A series of PBE calculations with VASP 6.6.1 was used to identify the pressure at which the mean nearest-neighbour distance of ZrSiO4 (Cmmm) comes to 1.8364 Å, within 0.0010 Å. Calculations are available only at the following settings: 0, 3, 6 and 12 GPa.

The first run, at 0 GPa, gives 1.8668 Å. Because pressure usually brings the atoms closer together, a value that is too high indicates on which side the target lies. The next run was therefore made at 6 GPa and yielded 1.8510 Å.

From a linear estimate based on the last two runs, the target should be reached near 11.5 GPa. The run at 12 GPa, the nearest available setting, gives 1.8369 Å. The result is within the tolerance, so no further runs were required.